We search 9 crystals of space group Pm-3m that contain nitrogen for one whose maximum atomic spin moment equals 1.45 μB within 0.10 μB. Each candidate in turn gets a calculation with PBEsol in VASP 6.6.1.

The table below lists the mean nearest-neighbour distance of every candidate, taken from earlier calculations.

```
candidate  mean nearest-neighbour distance (Å)
Ti3VN4                                   2.088
TiCo3N                                   2.016
Hf3VN4                                   2.212
Co3PbN                                   2.089
Gd3InN                                   2.607
Zr3VN4                                   2.238
Mn3NCl3                                  2.414
Mn3InN                                   2.071
Pr3InN                                   2.626
```

The choice follows a trend from earlier results for crystals of space group Pm-3m that contain nitrogen: those with a larger mean nearest-neighbour distance mostly have a larger maximum atomic spin moment.

Starting with Mn3InN, we find a maximum atomic spin moment of 1.11 μB. The result lies below the target. We therefore turn to Co3PbN, whose mean nearest-neighbour distance of 2.089 Å is larger, and obtain 0.95 μB. Against the rule of thumb, Co3PbN takes us further from the target. The mean nearest-neighbour distance does not decide the outcome alone. Since the value is too low, we choose Hf3VN4, with a larger mean nearest-neighbour distance of 2.212 Å. The calculation gives 1.49 μB. With this result, the search has found the crystal it needs.